This memo describes a search among 8 crystals that contain aluminium for one with an estimated Vickers hardness of 7.0 GPa, within 0.2 GPa. Candidates are calculated one by one with PBEsol in VASP 6.6.1. Earlier calculations provide the volume per atom for each candidate. These values are given in the following table.

```
candidate,structure,volume per atom (Å³)
Al4BSb5,Imm2,26.8
Al2PN,Cm,14.7
Al2SbAs,R3m,26.1
Al2BAs3,P3m1,19.8
Al5GaP2N4,P31m,13.4
AlGa3P4,R3m,20.2
AlIn5As2P4,Pmm2,25.4
Al5GaN6,P31m,10.6
```

The selection relies on a trend seen in earlier results for crystals that contain aluminium: those with a larger volume per atom mostly have a lower estimated Vickers hardness.

The initial candidate is Al5GaP2N4, which gives 11.2 GPa. With the result too high, a candidate with a larger volume per atom is selected, namely Al2BAs3 at 19.8 Å³. It yields 7.1 GPa. This is the crystal in question, and no further candidates are examined.